# Finding the thickness of a film with (11-20) faces that gives NbB2 (P6/mmm) a target mean nearest-neighbour distance

The mean nearest-neighbour distance of NbB2 (P6/mmm) should come to 1.975 Å, within 0.001 Å. I search over the thickness of a film with (11-20) faces, with PBEsol in VASP 6.6.1. Only 6.2, 7.7, 9.3 and 10.8 Å can be computed, so I stay with those.

Starting point 6.2 Å. Result: 1.965 Å. I started at one end of the available settings and the value was too low. Every remaining setting lies on one side. With 9.3 Å the value is 1.975 Å. This is close enough to 1.975 Å. The search ends after two runs.